This entry looks for the biaxial strain in the (11-20) plane at which HfNb2CN2 (P3m1) has a mean nearest-neighbour distance of 2.2291 Å, within 0.0010 Å. The runs use r2SCAN in VASP. No setting other than -2, -1, 0, +1 and +2 % is open for a run.

At -2 %, the first result is 2.1815 Å. So far the result is too low. Since stretching a crystal usually moves its atoms apart, the search moves to 0 %. The value there is 2.2242 Å. The direction was right, the distance too short. A run at +1 % gives 2.2264 Å. The last two points, joined by a straight line, meet the target at about +2.2 %. The closest setting on offer is +2 %. There the value is 2.2289 Å. That is within the allowed distance from 2.2291 Å. The search is complete.